### Tuning the lattice parameter a of Al3In3As2P4 (Cm) by share of P replaced by Sb

Goal: a lattice parameter a of 15.08 Å for Al3In3As2P4 (Cm), within 0.06 Å, set by share of P replaced by Sb. All runs are MACE-MPA-0+D3(BJ) calculations in MACE 0.3.16. Runs are possible only at 0, 25, 50, 75 and 100 %.

A first calculation at 25 % yields 15.37 Å. This is too high, and one run does not show which direction lowers it. A second run at 75 % gives 15.97 Å.

A straight-line estimate gives about 1 %. The nearest setting, 0 %, yields 15.04 Å. With this result inside the tolerance, the search ends. It took three runs.